## Finding the strain along [111] under uniaxial stress at which TiN (rock salt) reaches a target maximum zone-centre phonon frequency without LO shift

The question addressed here is the strain along [111] under uniaxial stress needed for the maximum zone-centre phonon frequency without LO shift of TiN (rock salt) to reach 514.82 cm⁻¹ within 1.00 cm⁻¹. It is answered by PBE calculations run in VASP. Calculations are available only at -3.6, -2.4, -1.2 and 0 %.

At 0 %, the starting point, the value is 505.37 cm⁻¹.

A value that is too low at the extreme setting of the range leaves only one direction open. The search continued with −2.4 % and obtained 523.00 cm⁻¹.

A straight line through the last two runs reaches the target at about −1.3 %. The nearest available setting is −1.2 %, which gives 514.52 cm⁻¹.

This meets the target 514.82 cm⁻¹ within the tolerance, and no further run is needed.